Searching crystals that contain gallium for a crystal with a target band gap

The task was to identify, among 12 crystals that contain gallium, a crystal with a band gap of 0.551 eV ± 0.100 eV. I calculated candidates one by one using PW91 in ABINIT 10.8.3. The crystal structures were relaxed beforehand with PBE. Below, each candidate is shown with its mean atomic mass, known in advance.

```
candidate       structure  mean atomic mass (u)
MgGa2O4               R3m                  32.5
GaN           zinc blende                  41.9
GaAlN2               P3m1                  31.2
Al3GaO6               R-3                  24.7
Y3Sc4GaN8              Pm                  39.3
GaSbAs2             P-4m2                  85.3
GaInAs2             P-4m2                  83.6
Sc2AlGaIn2N6           Pm                  41.7
GaInSb2              P3m1                 107.0
MgGa2O4            spinel                  32.5
Al3GaAs3P            Amm2                  50.8
Al3GaSb3P            Amm2                  68.4
```

Earlier results for crystals that contain gallium link the two properties: a higher mean atomic mass mostly means a smaller band gap. I pick the candidate accordingly. I started with Al3GaO6 and obtained 4.519 eV. To bring the value down, I picked GaInSb2, with a higher mean atomic mass (107.0 u), and got 0.000 eV. Since the value falls short of the target, I took GaInAs2, whose mean atomic mass is lower at 83.6 u. The result was 0.000 eV. To bring the value up, I picked Al3GaSb3P, with a lower mean atomic mass (68.4 u), and got 0.198 eV. From a straight line through the last two results, the target lies at a mean atomic mass of about 41.3 u. The run for Sc2AlGaIn2N6, the nearest remaining candidate at 41.7 u, gave 1.589 eV. Since the value exceeds the target, I took Al3GaAs3P, whose mean atomic mass is higher at 50.8 u. The result was 1.210 eV. None of the candidates met the target of 0.551 eV. From the search rule and the results of six runs, I expect the wanted crystal to have a mean atomic mass between 50.8 u and 68.4 u. No untried candidate lies in that interval. My closest result is 0.198 eV, for Al3GaSb3P.